I searched for the shear strain between [001] and [110] at which the calculated mean nearest-neighbour distance of CdTe (zinc blende) equals 2.863 Å within 0.001 Å. All runs used optB88-vdW in CP2K. Only a fixed set of settings could be run, namely 0, +1.5, +3 and +4.5 %.

My first calculation was made at 0 % and gave 2.874 Å. Since the first result, taken at the outermost setting, was too high, only one direction was left to explore. The next run used +1.5 % and returned 2.870 Å. From a straight line through the previous two runs, I estimated about +4.1 %. The nearest setting available was +4.5 %, where the value came out as 2.862 Å. Since this value lies within the tolerance, no further runs were needed, and the search took three runs in total.